The task is to find, among 10 crystals that contain hafnium, one with a longitudinal speed of sound of 3.871 km/s ± 0.050 km/s. The candidates are calculated one after another with SevenNet-0 in SevenNet.

Values of volume per atom, known from earlier calculations, are as follows for each candidate.

| candidate | volume per atom (Å³) |
|---|---|
| Hf2Nb2SiN5 (Immm) | 10.7 |
| Hf6AlC7 (R-3m) | 12.2 |
| HfWN2 (P-6) | 11.5 |
| ZrHfTi4N6 (C2/m) | 10.4 |
| Hf3Ge3N8 (R3) | 13.7 |
| ZrHfSi4 (C2/m) | 16.6 |
| BaHfO2 (R3m) | 20.5 |
| Hf3Ge3N8 (P-6) | 14.9 |
| HfTaO4 (P2_1/c) | 12.4 |
| Na6Li2HfO6 (P1) | 12.5 |

For crystals that contain hafnium, earlier results suggest that a larger volume per atom usually comes with a lower longitudinal speed of sound, so the choice follows that trend.

The calculation for HfTaO4, the first candidate, gives a longitudinal speed of sound of 5.438 km/s. This is too high, so a crystal with a larger volume per atom is taken next: ZrHfSi4, with 16.6 Å³. It gives 5.973 km/s. With ZrHfSi4, the value went in the wrong direction. The volume per atom evidently does not decide the result on its own, and the search goes on. A candidate with a larger volume per atom should bring the value down. The next one is BaHfO2, whose volume per atom is 20.5 Å³, and it gives 3.898 km/s. After three runs, BaHfO2 is found to meet the target with 3.898 km/s.